Exercise: which of 9 point defects in crystals that contain oxygen has a substitution energy of 1.471 eV, within 0.300 eV? The substitution energy is calculated one candidate at a time with PET-OMat-S in UPET.

The change in volume per atom of each candidate is known from earlier calculations and is listed below.

\begin{tabular}{lrrr}
\hline
candidate & crystal structure & defect & change in volume (\%) \\
\hline
ScInO3 & R3c & Zn-doped, cell of 40 atoms & -0.60 \\
SnSiO4 & P-42\_1m & Ga-doped, cell of 24 atoms & -2.33 \\
Ba2TiNbO6 & P4/mmm & Ta-doped, cell of 40 atoms & 0.94 \\
ZrO2 & P4\_2/nmc & Ru-doped, cell of 48 atoms & 1.31 \\
SiO2 & P6\_322 & Ge-doped, cell of 36 atoms & 0.82 \\
HfSi2SnO8 & I-4m2 & Bi-doped, cell of 36 atoms & 4.31 \\
LaCuSeO & P4/nmm & As-doped, cell of 32 atoms & 0.07 \\
SiGe3O8 & Cmmm & Ag-doped, cell of 48 atoms & 3.42 \\
In2O3 & R-3c & Ce-doped, cell of 30 atoms & 2.16 \\
\hline
\end{tabular}

Earlier results for point defects in crystals that contain oxygen show that those with a larger change in volume per atom mostly have a higher substitution energy. This guides the choice of the next candidate.

We begin with Ag-doped SiGe3O8 and obtain 9.801 eV. This result is too high. A crystal with a smaller change in volume per atom is tried next. That is Zn-doped ScInO3, with a change in volume per atom of -0.60 %. It gives 1.668 eV. The condition is satisfied, and the search is complete after two runs.